The formation energy is calculated with PBEsol in VASP 6.6.1 for one candidate at a time, until one of 13 crystals of space group Pm gives -0.169 eV/atom within 0.030 eV/atom. Earlier calculations give the following values of volume per atom for the candidates.

| candidate | volume per atom (Å³) |
|---|---|
| ScNbNi2 | 14.738 |
| Y2GaInN4 | 15.517 |
| Al2B2PN3 | 9.735 |
| Al3GaAs3P | 22.214 |
| ZrSiC2 | 11.787 |
| TiNiW2Ge8 | 15.747 |
| Nb3Ir4WSi4 | 14.468 |
| MgZnCd2O4 | 13.778 |
| Cs5RbAu2Ge8 | 34.642 |
| NiPd3Pt2SiGe2 | 14.154 |
| Ti2CoPtSi4 | 13.938 |
| AlIn3Sb2As2 | 29.946 |
| Rb2Se2SN2O3 | 23.783 |

In choosing among the candidates, use is made of the observation that, for crystals of space group Pm, a larger volume per atom mostly goes with a higher formation energy.

1. The first candidate is Y2GaInN4, with a formation energy of -0.883 eV/atom.
2. This is too low, so a crystal with a larger volume per atom is taken next: AlIn3Sb2As2, with 29.946 Å³. It gives -0.148 eV/atom.

This matches -0.169 eV/atom within the tolerance, so the search is concluded with this crystal.